# Search over biaxial strain in the (110) plane for a set band gap of ZnSe (zinc blende)

ZnSe (zinc blende): which biaxial strain in the (110) plane gives a band gap of 0.85 eV, to within 0.02 eV? Calculations with WC in Elk 10.4.9 should answer this. Structures were relaxed beforehand with PBEsol. The available settings are 0, +1, +2 and +3 %. No runs are possible between or beyond them.

Starting at 0 % gives 1.20 eV. An end setting was used first and its value is too high. Only one side is left to search, and +2 % comes next, with 0.96 eV. A straight line through the last two runs reaches the target at about +2.9 %. Nearest available setting is +3 %, which gives 0.84 eV. This is close enough to 0.85 eV, so the search ends here, after three runs.